At which pressure does the volume per atom of Si4SnC5 (P3m1) reach 11.225 Å³, within 0.020 Å³? To answer this I ran calculations with PET-OMAD-S in UPET. The calculations can only be carried out at 0, 1.5, 3 and 6 GPa, so the answer is limited to these settings.

The first run, at 0 GPa, gave 11.404 Å³. It is known that pressure lowers the volume per atom. As the value was too high, the next run used 1.5 GPa, and the result was 11.317 Å³. Drawing a straight line through the last two results, one arrives at about 3.1 GPa. The closest setting available is 3 GPa, and it gave 11.232 Å³. With this result the target is met within the tolerance, after three runs.